### NbSeS (single layer): setting the maximum zone-centre phonon frequency without LO shift by varying the biaxial strain in its plane

A maximum zone-centre phonon frequency without LO shift of 336.0 cm⁻¹, within 1.0 cm⁻¹, is targeted for NbSeS (single layer) by varying the biaxial strain in its plane. All runs were made in CP2K with PBE. Only a fixed set of settings can be used for the runs, namely 0, +1, +2 and +3 %.

A first calculation was made at 0 %, giving 360.5 cm⁻¹. A result that is too high at the edge of the range leaves only one direction open. Accordingly, +2 % was chosen next, giving 344.2 cm⁻¹. The linear estimate based on the last two points is about +3.0 %. Since +3 % is the nearest setting that can be used, it was run next and yields 335.3 cm⁻¹. With this, the tolerance is satisfied and the search was stopped.